Among 11 crystals that contain potassium, the one with a formation energy of -1.6628 eV/atom, within 0.1000 eV/atom, is sought. The formation energy is calculated for one candidate at a time with PBEsol in SIESTA 5.4.2.

For each candidate, the mean nearest-neighbour distance has been obtained in earlier calculations. These values are collected in the table below.

```
candidate,mean nearest-neighbour distance (Å)
KMgSb (P6_3mc),3.04
K2AgAs (P6_3/mmc),3.05
K2TaNbO6 (P4/mmm),2.16
KAg3Br4 (Pm-3m),2.94
CsKSn2Cl6 (P4/mmm),2.98
K2Na3F5 (I4/mmm),2.34
KNaNb2Se6 (Pmm2),2.59
KIn3 (Fm-3m),3.31
K2SnCl6 (Fm-3m),2.69
KNaTe (P4/nmm),3.25
KCaHfNbO6 (F-43m),2.16
```

The choice of the next candidate was guided by earlier results for crystals that contain potassium, according to which the formation energy mostly rises with the mean nearest-neighbour distance. The first candidate is KIn3, for which a formation energy of -0.0591 eV/atom is obtained. This result is too high, so a crystal with a smaller mean nearest-neighbour distance is taken next: K2SnCl6, with a mean nearest-neighbour distance of 2.69 Å. It gives -1.6028 eV/atom. As this value lies within the tolerance of the target, the search among the crystals was concluded with this candidate.